Using PBEsol in VASP 6.6.1, we look for the biaxial strain in the (111) plane that brings the maximum zone-centre phonon frequency without LO shift of ZnO (zinc blende) to 363 cm⁻¹, within 2 cm⁻¹. Keep in mind, though, that runs are possible at -1.5, 0, +1.5 and +3 % and nowhere in between.

The first run is at -1.5 %, and it comes out at 404 cm⁻¹.

The first run lay at the limit of the available settings, and its value is too high. Of the settings left, +1.5 % is taken next. The result is 371 cm⁻¹.

We're heading in the right direction, just not far enough yet. Going on to +3 % gives 363 cm⁻¹.

So we have hit the target of 363 cm⁻¹ within the tolerance, and it took three runs in total.

The following table lists each of these runs, from the first one to the last.

| strain (%) | max. phonon at Γ, no LO shift (cm⁻¹) |
|---|---|
| -1.5 | 404 |
| 1.5 | 371 |
| 3 | 363 |